At which isotropic strain does the pressure of Al2Au (Fm-3m) reach 8.3 GPa, give or take 0.9 GPa? Calculations with PBEsol in the unnamed plane-wave code can answer that. The choice is limited to the settings that can actually be calculated, namely -3, -2.5, -2, -1.5, -1, +0.5, +1, +1.5, +2, +2.5 and +3 %.

The first run, at −1 %, gives 3.7 GPa. The value so far is too low. Since compressing the lattice raises the pressure, the next setting to try is −3 %, which gives 13.0 GPa.

The linear estimate from the last two runs is about −1.99 %. The nearest setting to that is −2 %, and the run there gives 8.0 GPa. That is close enough, and the search ends.